Finding the pressure that gives CdHgTeS (R3m) the density we want

We now use VASP and PBEsol to find out at what pressure the density of CdHgTeS (R3m) comes to 6.89 g/cm³, allowing a tolerance of 0.01 g/cm³. We are limited to a fixed set of settings here, namely 0, 0.5, 1 and 2 GPa, so no other values can be chosen.

Starting at 0 GPa, we obtain 6.64 g/cm³.

With the value currently too low, we can use the fact that pressure raises the density. This points us to 1 GPa, which gives 6.77 g/cm³.

The last two runs define a straight line, which crosses the target near 1.92 GPa. The closest setting on offer is 2 GPa. It gives 6.89 g/cm³.

This is within the tolerance, so the search ends here.